The task is to find the thickness of a film with (110) faces at which GaAlAs2 (I-42d) has an ionisation energy of 5.464 eV, to within 0.004 eV. Calculations with r2SCAN, performed in the unnamed code, provide the answer. Only the settings 6, 10, 14 and 18 Å can be used in the calculations.

The first run, at 14 Å, gives 5.388 eV. The result falls short of the target. With only one run, the direction is not yet known, so 18 Å is tried next, giving 5.383 eV. Since the previous step led away from the target, the next calculation is made at 6 Å, with the result 5.465 eV. This agrees with the target of 5.464 eV within the tolerance, which concludes the search after three runs.